Using SIESTA with LDA, runs at several values of the biaxial strain in its plane are made until the mean nearest-neighbour distance of NbSe2 (single layer) is within 0.0005 Å of 2.5961 Å. Runs are available only at the following settings: -0.5, 0, +0.5 and +1 %.

The first run, at 0 %, gives 2.5926 Å.

The value so far is too low. Since stretching a crystal usually moves its atoms apart, the next setting to try is +0.5 %, and it gives 2.5963 Å.

The result lies within the tolerance, and the search is finished.